The task is to find the share of As replaced by Sb at which AlAs (zinc blende) has a bulk modulus of 56.29 GPa, to within 0.70 GPa. The bulk modulus is calculated with PBE+D3(BJ) in SIESTA. We are restricted to runs at 0, 25, 50, 75 and 100 %.

At 50 %, the first calculation gives 60.50 GPa. This is too high, and a single run does not show which way to go, so a second run is made at 75 %. It gives 57.71 GPa. The last step went the right way but not far enough, so the next run is at 100 %, further on. It gives 55.97 GPa. This meets the target of 56.29 GPa within the tolerance, and the search ends. An interpolation between the runs places exactly 56.29 GPa at about 95.4 %.